The question is at which share of Te replaced by S the lattice parameter a of KLiTe (P4/nmm) reaches 4.42 Å, within 0.03 Å. I approached it with PBEsol calculations in Quantum ESPRESSO. It should be said that the calculations are restricted to 0, 25, 50, 75 and 100 %.

At 100 %, the calculation gives 4.26 Å. An extreme setting was used first, and the value it produced is too low. The remaining options are all on one side, so the next run is at 50 %, with the result 4.56 Å. Linearly, the target would be reached at about 73 %. The nearest setting available is 75 %, and it yields 4.41 Å. The search ends here, with 4.41 Å at 75 %, after three runs.